Among 15 films with (110) faces that contain sulfur, one with an electron affinity of 2.381 eV, within 0.100 eV, is sought. Candidates are calculated one at a time with PBEsol in VASP. Earlier calculations supply the following values of band gap:

```json
[
  {"candidate": "HgS(110)", "crystal structure": "zinc blende", "film": "10.4 Å", "band gap (eV)": 0.50},
  {"candidate": "CdS(110)", "crystal structure": "zinc blende", "film": "8.3 Å", "band gap (eV)": 1.67},
  {"candidate": "CuInS2(110)", "crystal structure": "I-42d", "film": "9.7 Å", "band gap (eV)": 0.67},
  {"candidate": "MgS(110)", "crystal structure": "rock salt", "film": "14.6 Å", "band gap (eV)": 1.76},
  {"candidate": "TiSnS4(110)", "crystal structure": "Imma", "film": "10.0 Å", "band gap (eV)": 0.84},
  {"candidate": "KInS2(110)", "crystal structure": "I-42d", "film": "5.1 Å", "band gap (eV)": 2.80},
  {"candidate": "SnSeS(110)", "crystal structure": "Imma", "film": "10.6 Å", "band gap (eV)": 0.51},
  {"candidate": "LaSO(110)", "crystal structure": "Cmce", "film": "10.7 Å", "band gap (eV)": 1.76},
  {"candidate": "Zn3Se2S(110)", "crystal structure": "–", "film": "12 Å, S at the surface", "band gap (eV)": 1.67},
  {"candidate": "Hg3SeS2(110)", "crystal structure": "–", "film": "12 Å, Se at the surface", "band gap (eV)": 0.32},
  {"candidate": "Pb5Se4S(110)", "crystal structure": "I4/mmm", "film": "6.1 Å", "band gap (eV)": 1.16},
  {"candidate": "Hf3Sn3Se2S10(110)", "crystal structure": "–", "film": "8 Å, Se at the surface", "band gap (eV)": 0.73},
  {"candidate": "SrS(110)", "crystal structure": "–", "film": "8 Å, Sr at the surface", "band gap (eV)": 2.27},
  {"candidate": "SrCaS2(110)", "crystal structure": "–", "film": "8 Å, Ca at the surface", "band gap (eV)": 2.23},
  {"candidate": "Ba3Ca2S5(110)", "crystal structure": "–", "film": "11 Å, Ca at the surface", "band gap (eV)": 1.35}
]
```

For films with (110) faces that contain sulfur, earlier results link a larger band gap to lower values of electron affinity in most cases, which guides the choice of candidate.

The first candidate is SnSeS(110), with an electron affinity of 5.303 eV. The value is too high, so SrCaS2(110) is tried next for its larger band gap of 2.23 eV. It gives 2.428 eV. Being close enough to 2.381 eV, this crystal ends the search.